Goal: find the pressure at which the lattice parameter a of V2AlC (P6_3/mmc) reaches 2.837 Å, within 0.003 Å. Calculations with PBEsol in the unnamed code answer this. We can run at 0, 3, 6, 9 and 12 GPa, nothing in between.

Starting at 12 GPa: 2.823 Å. Pressure usually shortens the lattice parameters. With the current value too low, that points to 6 GPa, which gives 2.849 Å. Drawing a straight line through the last two results puts the target near 8.8 GPa. Next run at 9 GPa, the nearest available, gives 2.836 Å. This is within the tolerance, so the search ends.